We searched 11 crystals of space group I-42d for a minimum direct gap of 0.54 eV (tolerance 0.06 eV), calculating one candidate after another with PBEsol in Quantum ESPRESSO. Previous calculations provide the mean nearest-neighbour distance for every candidate, listed below.

| candidate | mean nearest-neighbour distance (Å) |
|---|---|
| CuPN2 | 1.7569 |
| MgZnO2 | 1.9705 |
| B2SeC | 1.7666 |
| Al2GeSe | 2.4577 |
| CaTiN2 | 2.0340 |
| Al2AsP | 2.3935 |
| InAlSb2 | 2.7022 |
| MgCdSe2 | 2.5858 |
| MgSiP2 | 2.3212 |
| InBN2 | 1.7464 |
| ZnGeAs2 | 2.4388 |

The choice is guided by earlier results for crystals of space group I-42d: in these, a larger mean nearest-neighbour distance usually comes with a smaller minimum direct gap. For CuPN2, the first candidate, the minimum direct gap is 2.01 eV. The value is too high, so the next candidate, Al2GeSe, has a larger mean nearest-neighbour distance (2.4577 Å). It yields 1.30 eV. Above the target, hence a larger mean nearest-neighbour distance: InAlSb2, with 2.7022 Å, gives 0.56 eV. This crystal matches the target of 0.54 eV, and the search stops.